### Choice of pressure to reach a specified mean nearest-neighbour distance for LiI (rock salt)

The question addressed here is which pressure gives LiI (rock salt) a mean nearest-neighbour distance of 2.8728 Å, to within 0.0040 Å. Runs are carried out with PET-OMAD-S in UPET 0.3.1. Calculations can be run only at the following settings: 0, 0.5, 1 and 2 GPa.

A first calculation at 0 GPa returns 2.9492 Å. It is known that pressure usually brings the atoms closer together. With the present value too high, the search therefore moves to 0.5 GPa, which returns 2.9281 Å. Fitting a straight line to the last two results puts the target at roughly 1.81 GPa. The closest setting that can be used is 2 GPa, and it gives 2.8752 Å. This is within tolerance of the target, so the search ends here.